The lattice parameter c of TiSnPbC (P3m1) was to be brought to 24.756 Å, within 0.040 Å, by choosing the pressure. Each run used rev-vdW-DF2 in VASP. Runs were possible only at 0, 2, 4 and 8 GPa.

At 0 GPa, the first run gave 25.217 Å. It is known that pressure usually shortens the lattice parameters. Because the current value was too high, 4 GPa was chosen next. It gave 24.769 Å. That met the target of 24.756 Å within the tolerance, which closed the search.